The task is to pick, from 11 crystals of space group P3m1, a crystal whose Fermi velocity is 2.79 ×10⁵ m/s, within 0.20 ×10⁵ m/s. The Fermi velocity is computed with RPBE in GPAW 26.7.0, one candidate after another. The atomic positions and cell shapes were taken from a prior PBEsol relaxation. As a guide, the mean atomic mass of all candidates is listed here.

```
candidate  mean atomic mass (u)
AuBiSe2                     141
TiWC                         81
Cu2AsBr                      70
AuBiS2                      118
GaInAsN                      68
TaNbN                        96
CuAgPdBi                    122
InAgTeO                      92
CoCuAgBi                    110
PdPtSnSb                    135
TaVCN                        64
```

For crystals of space group P3m1, earlier results show that those with a higher mean atomic mass mostly have a higher Fermi velocity. That helps decide which candidate to try next.

First up is Cu2AsBr, and its Fermi velocity is 5.34 ×10⁵ m/s. Too high, so the next choice is TaVCN, whose mean atomic mass is lower at 64 u. The result is 2.88 ×10⁵ m/s. That is within tolerance, so this crystal is the answer to the search.